For Hf4ZnAu (C2/m), which share of Hf replaced by Ti gives a lattice parameter a of 11.0851 Å within 0.0400 Å? Calculations with PBEsol in Quantum ESPRESSO answer this. Runs are possible at 0, 25, 50, 75 and 100 % only.

At 50 %, the first calculation gives 11.4185 Å.

Too high, and one point cannot show the trend. Second run at 100 %: 11.0589 Å.

This is within the tolerance. The search ends after two runs.